We search 12 crystals that contain magnesium for one with a band gap of 3.67 eV, within 0.10 eV. Each candidate is calculated in turn with PBEsol in Quantum ESPRESSO 7.5. All calculations start from structures relaxed with PBE.

Below, each candidate is shown with its mean atomic mass, which is known beforehand.

| candidate | structure | mean atomic mass (u) |
|---|---|---|
| MgGeO3 | C2/m | 29 |
| MgAg | CsCl type | 66 |
| MgSiO3 | R-3 | 20 |
| MgAlGaO4 | R3m | 26 |
| Ba2Li2Mg2O5 | P-3m1 | 38 |
| CaMgO2 | P4/mmm | 24 |
| Mg2TeSe | P-4m2 | 64 |
| Mg6ZnCdO8 | P4/mmm | 28 |
| Mg2HfGeO6 | R3 | 40 |
| MgZnO2 | P4/mmm | 30 |
| MgAg2 | C2/m | 80 |
| Mg3Ru2 | P4_132 | 55 |

Earlier results for crystals that contain magnesium show that those with a higher mean atomic mass mostly have a smaller band gap. This guides the choice of candidates.

1. The search begins with MgSiO3. Its calculated band gap is 5.65 eV.
2. The result is above the target. Next is Mg2HfGeO6, with a higher mean atomic mass of 40 u, which gives 3.72 eV.

This is the crystal we were after, which ends the search after two runs.